Goal: among 13 crystals of space group I4mm, one with a maximum zone-centre phonon frequency without LO shift of 586.26 cm⁻¹, within 20.00 cm⁻¹. The maximum zone-centre phonon frequency without LO shift is calculated per candidate with PET-OMat-S in UPET.

The table below lists the mean nearest-neighbour distance of each candidate from earlier calculations.

| candidate | mean nearest-neighbour distance (Å) |
|---|---|
| InSnBi | 3.348 |
| LuScAlN3 | 2.086 |
| CoNiPt | 2.523 |
| SrGaNi2Si | 2.502 |
| Al3CuPt | 2.652 |
| VWSi | 2.646 |
| BaNi2GePb | 2.631 |
| MoSiGe | 2.638 |
| Ca3VBiO7 | 2.085 |
| TaCrN2 | 2.074 |
| AlWMo | 2.700 |
| ZrHfIn6 | 3.112 |
| YbNi2SiGe | 2.449 |

The search is guided by earlier results for crystals of space group I4mm: where the mean nearest-neighbour distance is larger, the maximum zone-centre phonon frequency without LO shift is mostly lower. The search begins with InSnBi, which gives 100.74 cm⁻¹. Since the value is below the target, the next choice is YbNi2SiGe, whose mean nearest-neighbour distance is smaller at 2.449 Å. The result is 369.79 cm⁻¹. The value is too low. TaCrN2, with a smaller mean nearest-neighbour distance of 2.074 Å, comes next and gives 582.50 cm⁻¹. The search ends with this crystal, which meets the target after three runs.